The question is which of 12 crystals that contain antimony has a Debye temperature of 442 K, within 10 K. We calculate the Debye temperature one candidate at a time, with MACE-MPA-0 in MACE.

For each candidate the volume per atom is known from earlier calculations, and the values are as follows.

```json
[
  {"candidate": "PbSbPO6 (P312)", "volume per atom (Å³)": 13.4},
  {"candidate": "BaSrBi5Sb (P4/mmm)", "volume per atom (Å³)": 33.2},
  {"candidate": "Al4InSbAs4 (Imm2)", "volume per atom (Å³)": 25.7},
  {"candidate": "GaB3Sb4 (P-43m)", "volume per atom (Å³)": 20.8},
  {"candidate": "Ga4In4Sb3As5 (P3m1)", "volume per atom (Å³)": 29.1},
  {"candidate": "In2CuSbSe2 (I-4m2)", "volume per atom (Å³)": 28.9},
  {"candidate": "Ge3Sb4 (P31c)", "volume per atom (Å³)": 31.5},
  {"candidate": "InAu2Sb (Pmmn)", "volume per atom (Å³)": 23.8},
  {"candidate": "NiSbO3 (R3)", "volume per atom (Å³)": 12.2},
  {"candidate": "Al2In2Sb3N (Cmm2)", "volume per atom (Å³)": 26.4},
  {"candidate": "Al2In6Sb5As3 (C2)", "volume per atom (Å³)": 31.9},
  {"candidate": "PtSb (NiAs type)", "volume per atom (Å³)": 21.5}
]
```

Earlier results for crystals that contain antimony show that those with a larger volume per atom mostly have a lower Debye temperature, and this guides the choice.

The first candidate is Ga4In4Sb3As5, and its Debye temperature comes out as 227 K.

Since the value is too low, we pick a candidate with a smaller volume per atom. That is PbSbPO6, at 13.4 Å³, which yields 400 K.

We are below the target, so we move to a smaller volume per atom and take NiSbO3 (12.2 Å³). The result is 441 K.

With this crystal the target of 442 K is met, and the search ends after three runs.